At what pressure does the lattice parameter a of Al2Co (P-3m1) reach 2.7268 Å, to within 0.0040 Å? We answer this with calculations using EAM in LAMMPS. Only the settings 0, 2, 4 and 8 GPa are open to calculation, and no values in between can be tried.

Starting at 0 GPa, we find 2.7751 Å. So far the value is too high. Physics gives a clear hint here: pressure usually shortens the lattice parameters. Following that hint, we move to 4 GPa and obtain 2.7273 Å. This is within the tolerance, and the search ends here after two runs.